We search 9 crystals that contain aluminium for one whose minimum direct gap equals 2.334 eV within 0.100 eV. Each candidate requires a calculation with r2SCAN+rVV10, carried out in VASP. Structural relaxation was carried out beforehand, with PBE.

The table below lists the candidates together with their mean atomic mass, which is already known.

```
candidate          mean atomic mass (u)
Al2GaInO6 (Cm)                     33.5
YAlO3 (P6_3/mmc)                   32.8
GaAlN2 (P-4m2)                     31.2
Sc2AlN3 (Immm)                     26.5
ScAl3O6 (Cm)                       22.2
InAlN2 (Pmc2_1)                    42.5
Al2GaInN4 (R3m)                    36.8
YAlInN3 (Imm2)                     45.5
LaYAl2O6 (P4/mmm)                  37.8
```

In earlier results for crystals that contain aluminium, the mean atomic mass and the minimum direct gap mostly move in opposite directions: a higher mean atomic mass goes with a smaller minimum direct gap. This is used to select the next candidate. The search opens with ScAl3O6. Its minimum direct gap is 4.915 eV. The value is above the target, which points to a higher mean atomic mass. Accordingly, Al2GaInN4 (mean atomic mass 36.8 u) is calculated and gives 1.292 eV. According to a straight line through the last two points, the target lies at a mean atomic mass of about 32.6 u. The remaining candidate closest to this is YAlO3 (32.8 u), giving 4.483 eV. From the last two results, a linear estimate places the target near a mean atomic mass of 35.5 u. Al2GaInO6, with 33.5 u, is the nearest candidate left and gives 2.566 eV. The search is therefore concluded without a crystal that meets the target of 2.334 eV. On the evidence collected and by the search rule, the mean atomic mass of the wanted crystal should lie between 33.5 u and 36.8 u. No candidate that has not yet been computed lies in this range. Of the crystals examined, Al2GaInO6 came closest, with 2.566 eV.